We are looking among 10 crystals of space group P4mm that contain iridium for one with an electron mean free path at 300 K of 19.2 nm, to within 0.6 nm. Each candidate is calculated separately with PBEsol in the unnamed plane-wave code. Before starting, it helps to have the Drude plasma energy of each candidate at hand. These values come from earlier calculations:

| candidate | Drude plasma energy (eV) |
|---|---|
| Al3NiAgIr | 5.4 |
| Al3NiPtIr | 5.3 |
| NbPtIrRu | 5.4 |
| PtRhIr2 | 7.8 |
| Al3NiIrRu | 4.6 |
| CuPtIrRu | 5.9 |
| Al3NiRhIr | 4.8 |
| TaAlCoIr | 5.4 |
| CuAgIrRu | 5.0 |
| Al3NiCuIr | 4.5 |

For crystals of space group P4mm that contain iridium, earlier results show an electron mean free path at 300 K that is mostly shorter where the Drude plasma energy is higher. We let this guide which candidate to try.

1. First up is Al3NiCuIr, with a result of 20.3 nm.
2. Above target, so we go to Al3NiIrRu, whose Drude plasma energy is higher at 4.6 eV. Result: 24.3 nm.
3. This goes against our rule of thumb: Al3NiIrRu took us away from the target. So the Drude plasma energy is only a rough guide, and the search goes on. To bring the value down we choose a higher Drude plasma energy: Al3NiAgIr has 5.4 eV and gives 18.8 nm.

This is close enough to the target of 19.2 nm, and the search ends with this crystal after three runs.